Which of the crystals of space group I-4m2 has the wanted formation energy

The question is which of these 13 crystals of space group I-4m2 has a formation energy of -2.327 eV/atom, within 0.080 eV/atom. The formation energy is calculated with LDA in Quantum ESPRESSO 7.5, one candidate at a time. Earlier calculations already provide the volume per atom of all candidates:

\begin{tabular}{lr}
\hline
candidate & volume per atom (Å³) \\
\hline
NbGeO4 & 12.1 \\
Mg2ZnTe3 & 30.5 \\
Cd4SnSeS4 & 25.9 \\
Ga3SbP2 & 22.1 \\
Al3Sb2P & 25.3 \\
CaMoS2Cl & 22.7 \\
Sc2SeS2 & 22.8 \\
TaNbIn2O8 & 11.9 \\
MgCd4SeS4 & 23.9 \\
Al3AsP2 & 20.8 \\
GaIn2Sb3 & 31.4 \\
TiNiRuSi2 & 13.4 \\
Ga3SbAs2 & 23.9 \\
\hline
\end{tabular}

In earlier results for crystals of space group I-4m2, the volume per atom and the formation energy mostly rise together. A larger volume per atom therefore points to a higher formation energy, and that guides the choice.

Starting with Mg2ZnTe3, the calculated formation energy is -0.669 eV/atom. Too high. The next candidate is TiNiRuSi2, whose volume per atom is smaller at 13.4 Å³, and it gives -0.618 eV/atom. This run on TiNiRuSi2 did not follow the expected trend, so the volume per atom is not the only thing that counts. The search continues. To bring the value down, the next candidate has a smaller volume per atom: TaNbIn2O8 (11.9 Å³). The result is -2.343 eV/atom. With this result inside the tolerance, the search is complete after three runs.